**Finding the thickness of a film with (101) faces that gives Zr2Ni (I4/mcm) a set mean nearest-neighbour distance**

Question: at which thickness of a film with (101) faces does the mean nearest-neighbour distance of Zr2Ni (I4/mcm) reach 2.47 Å, within 0.01 Å? Answered with PET-OMAD-S calculations in UPET. Runs are limited to 4.1, 6.1, 8.2 and 10.2 Å.

Starting at 8.2 Å, the result is 2.58 Å. Too high. One run does not show which way to go, so a second run is made at 4.1 Å: 2.47 Å. That is near enough to 2.47 Å, so the search ends after two runs.